The aim of this search is the biaxial strain in the (0001) plane that brings the elastic constant C33 of NaInSe2 (R-3m) to 66 GPa within 1 GPa. All runs use PBEsol in Quantum ESPRESSO. For this question I am limited to the settings -3.6, -2.4, -1.2 and 0 %, and I cannot place runs between them.

At 0 % I get 61 GPa.

First run: extreme setting, value too low. Remaining settings lie on one side. Run at -1.2 % gives 66 GPa. This is within the tolerance, so I stopped the search after two runs.